Which biaxial strain in the (001) plane brings the band gap of SiSn3O8 (C2/m) to 1.34 eV within 0.01 eV? PBEsol runs in VASP 6.6.1 decide it. Only -1, -0.5, 0, +0.5 and +1 % are available as settings.

Run 1, at 0 %, gives 1.27 eV. Too low. A second run at -0.5 % shows which way to go. It gives 1.34 eV. This meets the target: -0.5 %, with 1.34 eV, after two runs.